At which biaxial strain in the (001) plane does the mean nearest-neighbour distance of Mg4ZrN4 (P-43m) equal 2.1259 Å, within 0.0010 Å? PBE calculations in VASP 6.6.1 are used to answer this. Runs are available at 0, +0.5, +1 and +1.5 % and at no intermediate or further settings.

The run at 0 % is the first and gives 2.1191 Å. Because stretching a crystal usually moves its atoms apart, a value that is too low indicates which side to search. The next setting was +0.5 %, and the result was 2.1241 Å. The last step went in the right direction but not far enough, so the next run is at +1 %. It gives 2.1291 Å. No available setting meets the target. The neighbouring settings +0.5 % and +1 % give results on either side of 2.1259 Å, both outside the tolerance. +0.5 % comes closest with 2.1241 Å, and linear interpolation places the target at about +0.68 %.